**Searching sulfur vacancies for a given defect formation energy**

This page records a search among 11 sulfur vacancies for a defect formation energy of 3.686 eV (tolerance 0.100 eV). Each candidate was calculated individually with PET-MAD-S 1.6+D3(BJ) as implemented in UPET.

The maximum shift of a host atom of each candidate is known from earlier calculations and is listed in the table below.

\begin{tabular}{lrrr}
\hline
candidate & crystal structure & defect & max. shift of a host atom (Å) \\
\hline
GaS & R-3m & S vacancy, cell of 27 atoms & 0.33 \\
W2Se3S & P3m1 & S vacancy, cell of 23 atoms & 0.04 \\
Mg3Zn2S5 & I4/mmm & S vacancy (next to 4 Mg and 2 Zn), cell of 49 atoms & 0.24 \\
W2SeS3 & P3m1 & S vacancy (site 3 of 3), cell of 23 atoms & 0.06 \\
Sb4Se3S3 & Pm & S vacancy (site 2 of 6), cell of 39 atoms & 0.77 \\
Ga4Se3S & P3m1 & S vacancy, cell of 31 atoms & 0.18 \\
TiS3 & P2\_1/m & S vacancy (site 3 of 3), −1\% biaxial strain in the (001) plane, cell of 31 atoms & 0.93 \\
WMo3Se5S3 & P3m1 & S vacancy (site 3 of 3), cell of 35 atoms & 0.21 \\
In2SeS & R3m & S vacancy, cell of 27 atoms & 0.35 \\
InSb3S6 & R3m & S vacancy (site 2 of 6), cell of 29 atoms & 0.36 \\
CdS & R3m & S vacancy, −0.75\% biaxial strain in the (111) plane, cell of 31 atoms & 0.62 \\
\hline
\end{tabular}

Within sulfur vacancies, the maximum shift of a host atom and the defect formation energy have mostly moved in opposite directions in earlier results, those with a larger maximum shift of a host atom having a lower defect formation energy. The next candidate is chosen accordingly.

The search begins with the S vacancy in In2SeS, which gives 2.965 eV. To raise the result, a candidate with a smaller maximum shift of a host atom is needed. The S vacancy in WMo3Se5S3, at 0.21 Å, gives 3.340 eV. Linear estimate from the last two points: target at a maximum shift of a host atom of about 0.08 Å. Closest remaining candidate: the S vacancy in W2SeS3, at 0.06 Å. Result: 3.861 eV. Linear estimate from the last two results: a maximum shift of a host atom of about 0.11 Å. The closest remaining candidate is the S vacancy in Ga4Se3S, at 0.18 Å. It gives 3.829 eV. With four runs completed, the search is closed without a result. The wanted crystal is expected to have a maximum shift of a host atom somewhere between 0.18 Å and 0.21 Å, according to the results and the rule followed throughout, and no untried candidate meets this condition. The closest value was 3.829 eV, found for the S vacancy in Ga4Se3S.